### Screening films with (110) faces that contain fluorine by electron affinity

Our target is an electron affinity of 1.578 eV, within 0.100 eV, among 9 films with (110) faces that contain fluorine. The electron affinity is calculated one crystal at a time with PBEsol in GPAW 26.7.0.

Earlier calculations give us the mean nearest-neighbour distance of every candidate, listed below.

```
candidate,crystal structure,film,mean nearest-neighbour distance (Å)
SrF2(110),fluorite,14.3 Å,2.4538
Cs2InAgF6(110),Fm-3m,6.4 Å,2.2782
K2NaF3(110),–,"11 Å, Na at the surface",2.4433
K2AgF3(110),–,"11 Å, Ag at the surface",2.4735
KF(110),rock salt,5.6 Å,2.5889
Cs2SiF6(110),Fm-3m,9.4 Å,2.0163
LaVN2F2(110),Imma,8.0 Å,1.8719
NaTlGeF6(110),F-43m,8.8 Å,1.9603
CsF(110),rock salt,8.5 Å,2.8037
```

Earlier results for films with (110) faces that contain fluorine show that those with a larger mean nearest-neighbour distance mostly have a smaller electron affinity. We use this to guide the choice.

First up is SrF2(110), with an electron affinity of 0.864 eV. The value is too low. Going to a smaller mean nearest-neighbour distance, the next candidate is Cs2InAgF6(110) at 2.2782 Å, giving 3.778 eV. A linear estimate from the last two results points to a mean nearest-neighbour distance of roughly 2.4108 Å. The closest remaining candidate is K2NaF3(110), at 2.4433 Å, which gives 1.544 eV. That is within the tolerance, so the search is over.